We look for the biaxial strain in the (001) plane that brings the density of ZrHfTeSeS2 (Pm) to 6.434 g/cm³, to within 0.020 g/cm³, with PBE+D3(BJ) calculations run in GPAW. Only -3.6, -2.4, -1.2 and 0 % are available as settings for the runs.

The run at -2.4 % comes first and returns 6.303 g/cm³. The value so far is too low. Since stretching a crystal usually lowers its density, the next setting is -3.6 %, which gives 6.429 g/cm³. That meets the target 6.434 g/cm³ within the tolerance. Search complete after two runs.